Problem: which of 13 point defects in crystals that contain aluminium has a substitution energy of −1.0 eV, within 0.1 eV? The substitution energy is calculated with PET-MAD-S 1.6 in UPET 0.3.1, one candidate at a time.

For each candidate, the change in volume per atom is already available from previous calculations:

| candidate | crystal structure | defect | change in volume (%) |
|---|---|---|---|
| Al3Pd2 | C2/m | Ag-doped, −1.5% biaxial strain in the (11-20) plane, cell of 30 atoms | 0.478 |
| ZnAl4Ni | I422 | Ga-doped, cell of 24 atoms | 0.645 |
| NbAl10W | P312 | Ge-doped, cell of 36 atoms | 0.105 |
| Zr2AlC | P6_3/mmc | N-doped, cell of 32 atoms | −0.688 |
| Ti3Al | P6_3/mmc | Sc-doped, cell of 24 atoms | 1.423 |
| AlGaAsN | R3m | Sn-doped, cell of 28 atoms | 3.834 |
| TiAl | P4/mmm | Zr-doped, cell of 32 atoms | 1.229 |
| Al2Ga2SbP3 | R3m | As-doped, cell of 32 atoms | −1.615 |
| Ti2AlC | P6_3/mmc | Si-doped, cell of 32 atoms | −1.022 |
| Al3Sb2P | Imm2 | Sn-doped, cell of 30 atoms | 2.541 |
| Ti4TaAl2C3 | R3m | S-doped, cell of 40 atoms | 1.481 |
| NaAlGe | P4/nmm | Bi-doped, cell of 24 atoms | 4.078 |
| Al7AgPt5Ru2 | Cm | Si-doped, cell of 45 atoms | −0.470 |

Among point defects in crystals that contain aluminium, a larger change in volume per atom has mostly gone with a higher substitution energy in earlier results. The search uses this as a guide.

First candidate: Ga-doped ZnAl4Ni, with 0.2 eV. Too high. Next is a crystal with a smaller change in volume per atom, namely As-doped Al2Ga2SbP3 (−1.615 %), which gives −1.0 eV. This is the crystal that was looked for. The search took two runs.